**Determination of the share of Sn replaced by Ge giving a set lattice parameter a for Sn2O3 (R-3)**

We seek the share of Sn replaced by Ge that brings the lattice parameter a of Sn2O3 (R-3) to 5.2970 Å, within 0.0200 Å, using rev-vdW-DF2 calculations in VASP 6.6.1. Given: calculations can be carried out at 0, 25, 50, 75 and 100 % and at no intermediate or further setting.

The first run is at 25 % and gives 5.3459 Å. Above the target, with no direction known from a single run. Run 2, at 50 %: 5.2977 Å. That meets the target of 5.2970 Å within the tolerance, so no further run is needed.